For Zn2GeSnO6 (R3), the biaxial strain in the (0001) plane is sought at which the in-plane stress equals 4.87 GPa to within 1.00 GPa. The calculations employ LDA and were run in GPAW. Calculations can be carried out only at the following settings: -2.4, -1.2, +1.2 and +2.4 %.

The initial run was made at +2.4 % and produced 9.62 GPa. It is established that more stretching needs more tensile stress. Given that the value so far is too high, the next setting to examine is +1.2 %, and its result is 4.96 GPa. The search is therefore complete, having required two runs in total.